To find the pressure at which In2SeS (P-6m2) has a lattice parameter c of 16.51 Å, within 0.02 Å, a series of PET-MAD-S 1.6+D3(BJ) calculations was run in UPET. Runs can be performed at 0, 0.5, 1 and 1.5 GPa, and at no settings in between.

A first calculation at 1.5 GPa returns 16.14 Å. At this point the result is too low. It is known that pressure usually shortens the lattice parameters. This points the search toward 0.5 GPa, where the value is 16.37 Å. A straight line through the last two runs reaches the target at about -0.11 GPa. The nearest available setting is 0 GPa, which gives 16.52 Å. Since this falls within the tolerance, the search is finished.